### Reaching a wanted minimum direct gap in Cs2SnCl6 (Fm-3m) by adjusting the biaxial strain in the (110) plane

Our aim is to find the biaxial strain in the (110) plane at which Cs2SnCl6 (Fm-3m) has a minimum direct gap of 2.562 eV, within 0.006 eV. To this end we carry out a series of PBE calculations in CP2K. We should keep in mind that runs are possible only at -3, -2, -1 and 0 %.

Our first run is made at -3 % and returns 2.513 eV.
A value that is too low at an end of the range tells us which way to go, since settings exist on one side only. The next step is -2 %, and this run gives 2.545 eV.
The straight line through the two most recent runs crosses the target at about -1.5 %. Taking the closest available setting, -1 %, we find 2.575 eV.
The neighbouring settings -2 % and -1 % give results on either side of the target of 2.562 eV, yet neither falls within the tolerance. The closer of the two is -1 %, with 2.575 eV, and a straight line between the two results would reach the target at about -1.4 %.